# Locating the biaxial strain in the (001) plane at which SiC3 (P-4m2) attains a target band gap

The aim is to find the biaxial strain in the (001) plane at which the band gap of SiC3 (P-4m2) reaches 0.926 eV, within 0.040 eV. This is determined by a series of revPBE calculations in FLEUR. The geometries were taken from an earlier relaxation with PBEsol. Within this study, a crystal can be evaluated at -2, -1, 0, +1 and +2 % only.

Starting at 0 %, one obtains 1.281 eV. The value is too high. Since one run alone does not indicate the direction, a further calculation is performed at +2 %. It yields 1.625 eV. According to a linear estimate based on the last two runs, the target should be met at about −2.1 %. At −2 %, the nearest setting that can be used, the result is 0.913 eV. The result lies within the tolerance, so the search is concluded.